## Searching crystals that contain oxygen for a given effective electron mass

The task in this entry is to find, among 10 crystals that contain oxygen, one whose effective electron mass is 0.462 mₑ within 0.020 mₑ. Each candidate is calculated separately with r2SCAN+D3(BJ) in VASP 6.6.1. Before these calculations I relaxed the crystal structures with a different method, r2SCAN.

I list the band gap of each candidate as found in earlier calculations.

| candidate | band gap (eV) |
|---|---|
| Zn3CdO4 (Pmm2) | 0.680 |
| Mg2GeO4 (P-3m1) | 4.275 |
| Mg2GeSnO6 (Cc) | 2.700 |
| HgSiO3 (R32) | 0.598 |
| RbCaCO3F (P-6m2) | 4.962 |
| CaCO3 (Pnma) | 5.449 |
| SrCaSn2O6 (Pmma) | 2.684 |
| MgZn4O5 (R-3m) | 2.039 |
| Si2GeSnO8 (P3) | 3.630 |
| MgAlInO4 (Imma) | 3.381 |

Earlier results for crystals that contain oxygen show that those with a larger band gap mostly have a larger effective electron mass, and I use this to guide the choice. MgAlInO4 comes first and gives 0.324 mₑ. Since the result lies below the target, I choose a candidate with a larger band gap. It is Mg2GeO4 (4.275 eV), and the result is 0.398 mₑ. A straight line through the last two results puts the target at a band gap of about 5.048 eV. Of the candidates left, RbCaCO3F comes nearest with 4.962 eV, and it gives 0.567 mₑ. After three runs, I have not found a suitable crystal. The results and the search rule place the band gap of the wanted crystal between 4.275 eV and 4.962 eV, and no candidate left untried lies in that interval. The nearest value I obtained was 0.398 mₑ, for Mg2GeO4.